Among 12 crystals with the zinc-blende structure, one with a mean nearest-neighbour distance of 2.9064 Å, within 0.0300 Å, is to be found. Candidates are calculated one at a time with SCAN+rVV10 in VASP.

The mean atomic mass of each candidate is already known and is listed below.

```
candidate  mean atomic mass (u)
ZnS                          49
GaAs                         72
InAs                         95
InN                          64
HgS                         116
ScN                          29
InBi                        162
CdTe                        120
CdSe                         96
AsS                          53
TiN                          31
ZnTe                         96
```

Previous results for crystals with the zinc-blende structure indicate that a higher mean atomic mass mostly comes with a larger mean nearest-neighbour distance. Candidates were chosen with this in mind.

The first candidate is CdTe, with a mean nearest-neighbour distance of 2.8142 Å. Below target, so the next candidate has a higher mean atomic mass: InBi at 162 u, giving 2.8906 Å. This crystal matches the target, so the search is stopped. Total: two runs.